Here the task is to pick, out of 11 crystals of two elements, one whose minimum direct gap is 3.39 eV, within 0.10 eV. Each candidate is run separately with PBE in GPAW with local orbitals. For the structures themselves, a prior relaxation with PBEsol was used. Below is the mean atomic mass of each candidate, which is known in advance.

| candidate | structure | mean atomic mass (u) |
|---|---|---|
| TiS2 | I-42d | 37.3 |
| GaN | wurtzite | 41.9 |
| In2O3 | R-3m | 55.5 |
| MgS | P6_3mc | 28.2 |
| SiO2 | fluorite | 20.0 |
| Mg3As2 | Pn-3m | 44.6 |
| Be2C | antifluorite | 10.0 |
| ZrC | P6_3mc | 51.6 |
| SiC | P6_3mc | 20.0 |
| ZnTe | zinc blende | 96.5 |
| GeO2 | P4_12_12 | 34.9 |

Among crystals of two elements, a higher mean atomic mass mostly goes with a smaller minimum direct gap, at least in earlier results. That is a useful guide here. A first run on In2O3 yields 0.65 eV. That is too low, so a crystal with a lower mean atomic mass comes next: Be2C, whose mean atomic mass is 10.0 u. It gives 4.25 eV. To bring the value down, MgS is next, as its mean atomic mass is higher (28.2 u). The result is 3.37 eV. With that, the search is over, since this crystal meets the target within tolerance.